Band gap of SrHfO3 (I4/mcm) as a function of biaxial strain in the (001) plane

Below, the biaxial strain in the (001) plane is varied for SrHfO3 (I4/mcm) until its band gap lies within 0.01 eV of 3.97 eV. The calculations were done in FLEUR with PBE. Keep in mind that runs exist for 0, +1.5, +3 and +4.5 % only.

At +4.5 %, the first run gives 3.83 eV.
With the first run at the edge of the range and its value too low, there is just one direction left. We continue with +3 % and obtain 3.97 eV.
This meets the target within the tolerance. In total the search took two runs.